The task is to find which of 15 crystals of space group Cm has an effective hole mass of 0.27 mₑ, within 0.05 mₑ. For this, the effective hole mass of one candidate after another is calculated with r2SCAN, using VASP 6.6.1. The structures were not relaxed in these calculations. They had already been relaxed with PBEsol.

The table below gives the band gap for each candidate, as obtained in earlier calculations.

| candidate | band gap (eV) |
|---|---|
| AlGa2In2P5 | 1.773 |
| Si3GeSn2 | 0.377 |
| Y2HfTiO7 | 4.739 |
| Si3SnC4 | 2.329 |
| AlGa2Sb2As | 0.485 |
| Al5InP6 | 1.905 |
| Al4AsP3 | 1.793 |
| Al7InSb2As2P4 | 0.976 |
| Al2GaInSb4 | 0.804 |
| Mg2ZnCdS4 | 2.744 |
| RbKSe3 | 0.893 |
| Al5SbAs3P | 1.256 |
| Si3PbC4 | 1.821 |
| AlGa2In3N6 | 1.066 |
| Si3GeC4 | 2.651 |

From earlier results it is known that, for crystals of space group Cm, the effective hole mass is mostly larger when the band gap is larger. This rule, which is limited to crystals of space group Cm, is followed here.

The search is started with Si3GeC4. Its effective hole mass comes out as 0.63 mₑ.

This result is too high, so a crystal with a smaller band gap is chosen next: AlGa2In2P5, whose band gap is 1.773 eV. It gives 0.26 mₑ.

This crystal is therefore the one that was looked for, and the search is complete.